**Tuning the density of YNbSiGeS8 (I-4m2) by biaxial strain in the (001) plane**

At which biaxial strain in the (001) plane does the density of YNbSiGeS8 (I-4m2) reach 3.67 g/cm³, within 0.01 g/cm³? This is answered here by calculations with LDA in GPAW. For reference, the available settings are -3, -2, -1 and 0 %, and no others.

A first run is made at 0 %. The result is 3.56 g/cm³. It is known that stretching a crystal usually lowers its density. With the current value too low, the next setting to try is −1 %, which yields 3.61 g/cm³. A straight line through the last two runs reaches the target at about −2.2 %. The nearest available setting is −2 %, which gives 3.67 g/cm³. The result meets the target within the tolerance, which ends the search after three runs.